Searching sheets that contain chlorine for a chosen electron affinity

The question was which of 13 sheets that contain chlorine reaches an electron affinity of 5.41 eV within 0.10 eV, and we answered it by calculating one candidate at a time with PBE+D3(BJ) in the unnamed code.

For each candidate the band gap is already known from earlier calculations:

```
candidate             form  band gap (eV)
AlCl3             3 layers          5.238
MgCl2         single layer          6.071
Re3Se4Cl          2 layers          1.106
NaNbCl6           2 layers          2.288
LuYCl6            2 layers          4.897
PdPtCl4           2 layers          1.075
CdCl2             4 layers          3.599
MgCdCl4           2 layers          4.104
CuCl2         single layer          0.241
LiBiBr2Cl2        2 layers          2.824
NiCl2             2 layers          1.112
GaTeCl            2 layers          2.216
Zr2TiSnN4Cl4      2 layers          1.347
```

Among sheets that contain chlorine, a larger band gap has mostly gone with a smaller electron affinity in earlier results, and this guides which candidate to try.

For CuCl2, the first candidate, the electron affinity is 6.35 eV.

The value is above the target, and the next candidate therefore has a larger band gap. For GaTeCl, with 2.216 eV, the result is 4.26 eV.

The last two results, taken on a straight line, call for a band gap near 1.129 eV, and the best match remaining, NiCl2 with 1.112 eV, gives 5.43 eV.

The result falls within the tolerance, so this is the crystal the search was looking for.